### Band gap of MoO3 (P2_1/m) as a function of strain along [100] under uniaxial stress

At which strain along [100] under uniaxial stress does the band gap of MoO3 (P2_1/m) equal 1.960 eV, within 0.060 eV? The question is answered by r2SCAN+rVV10 calculations in VASP 6.6.1. No settings other than -3, -1.5, 0, +1.5 and +3 % are accessible to calculation.

The initial run is made at 0 % and gives 2.258 eV. This value is too high, and a single run does not show which way to go. A second run is therefore made at -3 %, giving 1.605 eV. The straight line through the two most recent points crosses the target at about -1.4 %. A run at -1.5 %, the nearest available setting, gives 1.947 eV. This result lies within the tolerance, and the search ended.